## Finding the pressure that sets the change in volume per atom of Al4Ga2Sb3N3 (P3m1)

At what pressure does the change in volume per atom of Al4Ga2Sb3N3 (P3m1) reach −2.508 %, to within 0.100 %? We answer this with calculations using r2SCAN+rVV10 in VASP 6.6.1. Runs are available at 0.5, 1, 1.5 and 2 GPa only, so the answer must be sought among these settings.

The first run, at 1.5 GPa, gives −2.128 %. We are above the target, but with only one point we cannot say which way to move. A run at 1 GPa gives −1.491 %.

Drawing a straight line through the two most recent results, we expect the target near 1.80 GPa. We therefore run at 2 GPa, the closest setting to hand, and obtain −2.733 %. The neighbouring settings 1.5 GPa and 2 GPa give results on either side of the target of −2.508 %, and neither is within the tolerance. Of the two, 2 GPa comes closer, with −2.733 %. If the result varied linearly between them, the target would be reached at about 1.81 GPa.